Here it is shown how one of 8 crystals of space group Amm2 can be found with a minimum direct gap within 0.100 eV of 1.534 eV. Each calculation is made with PBE in VASP and covers a single candidate.

Before the search is started, the known values of formation energy for the candidates are listed, taken from earlier calculations.

```
candidate   formation energy (eV/atom)
TiPbSO2                         -1.768
Zr2Pb2Se5S                      -0.909
MgZnSi4O10                      -2.393
LaLu2AlO6                       -3.262
Sr2ZrHfO6                       -3.326
AlGa3As2P2                      -0.418
PbZrO3                          -2.502
CsLiTa2O6                       -2.517
```

For crystals of space group Amm2, the formation energy and the minimum direct gap have mostly moved in opposite directions in earlier results: a higher formation energy went with a smaller minimum direct gap. The next candidate is chosen on this basis.

The calculation is first made for PbZrO3, giving 2.921 eV. The result lies above the target. For this reason TiPbSO2 is taken next, as its formation energy is higher (-1.768 eV/atom). A value of 1.538 eV is obtained. With 1.538 eV, the result for TiPbSO2 lies within the tolerance, so the search is finished.